For Fe5CoNi2B8 (Pm), we are looking for the strain along [100] under uniaxial stress that gives a density of 7.341 g/cm³ within 0.004 g/cm³. Each run is a PBEsol calculation in VASP. For now, the set of settings we can run is limited to -2, -1, 0, +1 and +2 %.

First up is the run at 0 %, which gives 7.321 g/cm³.

So far the result is too low. Since stretching a crystal usually lowers its density, we moved to −1 % next, and that gave 7.341 g/cm³. This is close enough to the target of 7.341 g/cm³, and we stop after two runs.